## Finding a crystal with a target maximum zone-centre phonon frequency without LO shift among crystals that contain niobium

The aim is to find which of 10 crystals that contain niobium has a maximum zone-centre phonon frequency without LO shift of 517 cm⁻¹ within 9 cm⁻¹. Calculations with rev-vdW-DF2 in CP2K 2026.2 treat the candidates one after the other.

We list the mean nearest-neighbour distance of all candidates, taken from earlier calculations, in the table below.

```
candidate         mean nearest-neighbour distance (Å)
NbS2 (P6_3/mmc)                                2.4894
Nb2AlCu (Pmmm)                                 2.7505
NbSe2 (R-3m)                                   2.6209
ZrNbC2 (P4/mmm)                                2.2890
NbAl (Cmmm)                                    2.8254
NbS2 (CdI2 type)                               2.4903
NbWMo2S8 (Pmm2)                                2.4284
TaNbS4 (P-6m2)                                 2.4754
HfNbS4 (P2/m)                                  2.5039
TaNbW2 (F-43m)                                 2.7902
```

The choice of candidates follows a trend seen in earlier results for crystals that contain niobium. In these, a larger mean nearest-neighbour distance usually comes with a lower maximum zone-centre phonon frequency without LO shift.

Our first calculation, for NbS2 (P6_3/mmc), gives 388 cm⁻¹. A smaller mean nearest-neighbour distance should raise the result, so we calculate ZrNbC2, with 2.2890 Å, and find 622 cm⁻¹. A linear estimate from the last two results places the target near a mean nearest-neighbour distance of 2.3789 Å. The nearest remaining candidate, NbWMo2S8 with 2.4284 Å, yields 438 cm⁻¹. After three runs, we close the search without a suitable crystal. To meet the target of 517 cm⁻¹, the crystal needs a mean nearest-neighbour distance between 2.2890 Å and 2.4284 Å according to the data and the search rule. No remaining candidate falls in this interval, and NbWMo2S8 comes closest at 438 cm⁻¹.